For W10Si5Ge (Fmm2) we seek the strain along [010] under uniaxial stress that brings its mean nearest-neighbour distance to 2.515 Å, allowing a tolerance of 0.001 Å. The calculations are run with PBEsol in VASP. It should be borne in mind that the computations are limited to 0, +1.2, +2.4 and +3.6 %.

Starting at 0 %, the result is 2.509 Å. It is known that stretching a crystal usually moves its atoms apart. With the present result too low, that points us towards +2.4 %, and the calculation there gives 2.519 Å. From a linear estimate, about +1.4 % should hit the target. The closest available setting is +1.2 %, and its result is 2.514 Å. The value is now close enough to 2.515 Å, and no further runs are needed.